Let us find the strain along a shortest lattice vector under uniaxial stress at which AuHO2 (single layer) reaches a band gap of 3.71 eV, to within 0.01 eV. We try settings one at a time, calculating each with GPAW at the PBE0@PBE level. A relaxation with PBE provided the crystal structures for these calculations. For this exercise, a calculation can be done at -1.5, -0.75, 0, +0.75 and +1.5 %, but not in between or beyond these values.

We start at 0 %. The result is 3.78 eV.
The value is above the target, but a single run does not show the direction. A second run at +1.5 % gives 3.63 eV.
A straight line through the last two runs reaches the target at about +0.70 %. The nearest available setting is +0.75 %, and it gives 3.71 eV.
That is close enough to the target of 3.71 eV, and we can stop.

For reference, here are all the runs from this exercise, in the order they were carried out.

| strain (%) | band gap (eV) |
|---|---|
| 0 | 3.78 |
| 1.5 | 3.63 |
| 0.75 | 3.71 |